**Exercise: matching a volume per atom within a set of crystals of two elements**

Problem: which of 9 crystals of two elements has a volume per atom of 25.60 Å³, within 0.40 Å³? The volume per atom is calculated for one candidate at a time with PBEsol+D3(BJ) in GPAW 26.7.0.

For every candidate, the mean atomic mass is known in advance:

<table>
<tr><th>candidate</th><th>mean atomic mass (u)</th></tr>
<tr><td>HgTe (Cmcm)</td><td>164.1</td></tr>
<tr><td>PtSe2 (CdI2 type)</td><td>117.7</td></tr>
<tr><td>TaRu (P4/mmm)</td><td>141.0</td></tr>
<tr><td>CdO2 (CdI2 type)</td><td>48.1</td></tr>
<tr><td>PtSn2 (fluorite)</td><td>144.2</td></tr>
<tr><td>Al2Cu (antifluorite)</td><td>39.2</td></tr>
<tr><td>Al3Cu (Cu3Au type)</td><td>36.1</td></tr>
<tr><td>CuO (WC type)</td><td>39.8</td></tr>
<tr><td>Mn3Si (Fm-3m)</td><td>48.2</td></tr>
</table>

Here we rely on earlier results for crystals of two elements, in which a higher mean atomic mass mostly goes together with a larger volume per atom.

We begin with Al3Cu and obtain 14.22 Å³.

As the value falls short of the target, the next candidate should have a higher mean atomic mass. This is TaRu, at 141.0 u, which gives 15.11 Å³.

To bring the value up, the next candidate has a higher mean atomic mass: HgTe (164.1 u). It returns 25.63 Å³.

That result matches the target of 25.60 Å³, and the search stops after three runs.